### Search among crystals of space group Pmm2 that contain nitrogen for a given product of resistivity and mean free path

Aim: find which of 9 crystals of space group Pmm2 that contain nitrogen has a product of resistivity and mean free path of 10.5 ×10⁻¹⁶ Ω m², within 1.0 ×10⁻¹⁶ Ω m². The product of resistivity and mean free path is calculated with PBEsol in VASP 6.6.1, one candidate at a time. Known values of volume per atom from earlier calculations are given in the table for each candidate.

| candidate | volume per atom (Å³) |
|---|---|
| TaMoCN | 10.48 |
| TaNbCN | 10.95 |
| NbMoN2 | 10.26 |
| GaSbAsN | 19.11 |
| TaVCN | 9.92 |
| WMoN2 | 10.02 |
| AlGaAsN | 16.03 |
| GaInAsN | 18.59 |
| VMoN2 | 9.16 |

The choice uses a trend seen before in crystals of space group Pmm2 that contain nitrogen. Crystals of this kind with a larger volume per atom mostly have a larger product of resistivity and mean free path.

1. The search starts with TaMoCN. Result: 40.3 ×10⁻¹⁶ Ω m².
2. This is too high. The next choice is TaVCN, whose volume per atom is smaller, at 9.92 Å³. It gives 9.2 ×10⁻¹⁶ Ω m².
3. The last result is too low, so the search moves to a larger volume per atom. NbMoN2 (10.26 Å³) gives 10.6 ×10⁻¹⁶ Ω m².

This crystal is the one sought. The search ends.